Sought is the pressure at which Si7Ge8Sn (P-4m2) has a volume per atom of 21.675 Å³, within 0.080 Å³. Calculations with PET-OMat-S in UPET are used. The settings available for runs are limited to 0, 2, 4 and 6 GPa.

The first run, at 0 GPa, gives 22.828 Å³.

It is known that pressure lowers the volume per atom. With the current value too high, 4 GPa was therefore chosen next, and 21.655 Å³ was obtained.

This result lies within the tolerance of the target value, so no further runs were made.